This section looks for the strain along [11-20] under uniaxial stress that gives Zr3O (R-3c) a volume per atom of 17.998 Å³, allowing a tolerance of 0.008 Å³. The calculations were carried out with HSE06 in the unnamed plane-wave code. It should be said that runs could only be carried out at 0, +0.75, +1.5 and +2.25 %, and no intermediate settings were considered.

I started at +1.5 %, which gives 17.942 Å³. It is known that stretching a crystal usually gives it more volume. As the result up to this point was too low, this pointed towards +2.25 %, which gave 18.001 Å³. This is within the tolerance, so the search ended here.